Searching crystals of space group P4/mmm for a wanted formation energy

Question: which of 11 crystals of space group P4/mmm reaches a formation energy of −0.48 eV/atom, to within 0.10 eV/atom? Candidates are run one after another with r2SCAN in VASP 6.6.1. Here is the mean nearest-neighbour distance for each candidate, taken from earlier calculations.

| candidate | mean nearest-neighbour distance (Å) |
|---|---|
| CaYPS | 2.838 |
| K2ScTlCl6 | 2.773 |
| TaRu3W4 | 2.719 |
| Ga2TeSe | 3.022 |
| Al2CoRu | 2.509 |
| CdSnTeS | 2.879 |
| NaLaTi2O6 | 2.084 |
| BaHf2SnO6 | 2.230 |
| HfTa2NbMo4 | 2.796 |
| ZnHgSeS | 2.712 |
| Sr2ZrTiO6 | 2.151 |

Since earlier results for crystals of space group P4/mmm show a larger mean nearest-neighbour distance mostly going with a higher formation energy, the search follows that pattern when choosing candidates.

A first calculation for TaRu3W4 gives a formation energy of 0.09 eV/atom. The result is above the target, so the next candidate should have a smaller mean nearest-neighbour distance. Al2CoRu, with 2.509 Å, comes out at −0.64 eV/atom. Since that is too low, we pick ZnHgSeS, whose mean nearest-neighbour distance is larger at 2.712 Å. Its result is −0.26 eV/atom. This search comes up empty. The results from three runs and the selection rule put the wanted mean nearest-neighbour distance between 2.509 Å and 2.712 Å, and no remaining candidate has a value in that span. For reference, the closest was Al2CoRu at −0.64 eV/atom.